The aim here is to find the thickness of a film with (11-20) faces at which the minimum direct gap of AlH3 (R-3c) equals 2.485 eV to within 0.030 eV. The calculations use PBEsol as implemented in Quantum ESPRESSO 7.5. Calculations are available only at 4.4, 6.6, 8.8 and 11 Å.

The search starts at 4.4 Å, where the result is 3.022 eV. A value that is too high at the extreme setting of the range leaves only one direction open. The search continued with 6.6 Å and obtained 2.663 eV. The result approached the target but did not reach it. A further step to 8.8 Å gives 2.473 eV. With this result inside the tolerance, the search is complete.